Using VASP with PBEsol, runs at several values of the pressure are made until the longitudinal speed of sound of CuI (zinc blende) is within 0.01 km/s of 3.54 km/s. Runs are available only at the following settings: 0, 0.5, 1 and 2 GPa.

Starting at 0.5 GPa, the calculation gives 3.50 km/s. Too low so far. To find out which way to move, a second run is done at 0 GPa, with a result of 3.47 km/s. A linear estimate based on the last two runs suggests 1.17 GPa. Since 1 GPa is the nearest setting available, that is where the next run goes. It gives 3.53 km/s. At 1 GPa the value is 3.53 km/s, which meets the target of 3.54 km/s. This took three runs in all.

Each run described above appears in the table below, in the order in which it was carried out.

```
pressure (GPa)  longitudinal speed of sound (km/s)
0.5                                           3.50
0                                             3.47
1                                             3.53
```